## Tuning the density of CrAgS2 (R3m) through the biaxial strain in the (0001) plane

Which biaxial strain in the (0001) plane gives CrAgS2 (R3m) a density of 5.48 g/cm³? We accept any result within 0.02 g/cm³. To find out, we run PBEsol calculations in VASP 6.6.1. Keep in mind that only a few settings are available. They are -4.5, -3, -1.5 and 0 %.

Our starting point is 0 %. There the calculation gives 5.34 g/cm³. The current value is too low. Here the physics helps, since stretching a crystal usually lowers its density. The next setting is therefore -3 %. It gives 5.54 g/cm³. The last two runs define a straight line. That line hits the target near -2.1 %. We run at -1.5 %, the nearest setting, and obtain 5.44 g/cm³. No setting hits the target this time. The neighbours -3 % and -1.5 % give results on either side of 5.48 g/cm³. Neither is within the tolerance. The nearer one is -1.5 %, at 5.44 g/cm³. If we join the two results with a straight line, it reaches the target at about -2.1 %.